Here the question is which of 11 gold-doped crystals that contain silver reaches a change in volume per atom of 2.5 %, within 0.1 %. The candidates are calculated with PBE in VASP, one at a time.

The following table shows the distance to the site's neighbours of the candidates, as found in earlier calculations.

```json
[
  {"candidate": "ZnAg2", "crystal structure": "I4/mmm", "defect": "Au-doped, cell of 27 atoms", "mean distance to neighbours (Å)": 2.8593},
  {"candidate": "Ag", "crystal structure": "fcc", "defect": "Au-doped, cell of 27 atoms", "mean distance to neighbours (Å)": 2.9333},
  {"candidate": "Al2NiCu2Ag", "crystal structure": "P4mm", "defect": "Au-doped, cell of 24 atoms", "mean distance to neighbours (Å)": 2.6678},
  {"candidate": "Ca4Ag2PbBi", "crystal structure": "R-3m", "defect": "Au-doped, cell of 32 atoms", "mean distance to neighbours (Å)": 3.5170},
  {"candidate": "MgAlAg2", "crystal structure": "Heusler", "defect": "Au-doped, cell of 32 atoms", "mean distance to neighbours (Å)": 2.7951},
  {"candidate": "AgPt3", "crystal structure": "Cu3Au type", "defect": "Au-doped, cell of 32 atoms", "mean distance to neighbours (Å)": 2.8316},
  {"candidate": "LaAgPbSb", "crystal structure": "P4/nmm", "defect": "Au-doped, cell of 32 atoms", "mean distance to neighbours (Å)": 3.2440},
  {"candidate": "MgAg", "crystal structure": "P4/mmm", "defect": "Au-doped, +1.5% biaxial strain in the (001) plane, cell of 32 atoms", "mean distance to neighbours (Å)": 3.0844},
  {"candidate": "Mg6InAg", "crystal structure": "P4/mmm", "defect": "Au-doped, cell of 32 atoms", "mean distance to neighbours (Å)": 3.0963},
  {"candidate": "AlAg", "crystal structure": "P2/m", "defect": "Au-doped, cell of 32 atoms", "mean distance to neighbours (Å)": 2.9100},
  {"candidate": "InAg", "crystal structure": "WC type", "defect": "Au-doped, cell of 36 atoms", "mean distance to neighbours (Å)": 3.1458}
]
```

The choice is guided by earlier results for gold-doped crystals that contain silver. In these, a larger distance to the site's neighbours mostly comes with a smaller change in volume per atom.

The first candidate is Au-doped InAg, with a change in volume per atom of 0.8 %. Below the target: a smaller distance to the site's neighbours is needed, and Au-doped MgAlAg2, at 2.7951 Å, gives -0.1 %. Contrary to the rule of thumb, Au-doped MgAlAg2 takes us further from the target. This shows that the distance to the site's neighbours is not the only thing that matters, and we go on. As the value falls short of the target, a crystal with a smaller distance to the site's neighbours is chosen next. This is Au-doped Al2NiCu2Ag, at 2.6678 Å, and the result is 2.5 %. With this result the search ends: this crystal is the one that was looked for.